The aim is to find, among 11 crystals of three elements, one with a longitudinal speed of sound of 4.325 km/s to within 0.100 km/s. Each candidate was calculated in turn with PBEsol in VASP.

For all candidates the mean atomic mass is already available:

| candidate | mean atomic mass (u) |
|---|---|
| Na8SeS3 (Pm-3m) | 29.92 |
| AsP2N5 (Cm) | 25.86 |
| CdPbP2 (P-4m2) | 95.39 |
| SnSiO4 (I4_1/a) | 35.13 |
| InAlN2 (Pmc2_1) | 42.45 |
| Ti3NbH8 (Pm-3m) | 20.38 |
| ZnCd3Se8 (R-3) | 86.20 |
| Sr6TiO8 (Fm-3m) | 46.77 |
| Fe3NiN (Pm-3m) | 48.05 |
| Zn2HgS3 (R3m) | 71.25 |
| ScCo2Si2 (I4/mmm) | 43.80 |

Going by earlier results for crystals of three elements, candidates with a higher mean atomic mass should mostly have a lower longitudinal speed of sound, so the choice is made on that basis.

The search starts with Ti3NbH8, giving 6.037 km/s. The result is above the target, so we moved to Fe3NiN, whose mean atomic mass is higher at 48.05 u. It gives 5.720 km/s. Too high. A higher mean atomic mass should help, so Zn2HgS3 (71.25 u) comes next, giving 4.304 km/s. This meets the target of 4.325 km/s, so it is the crystal in question.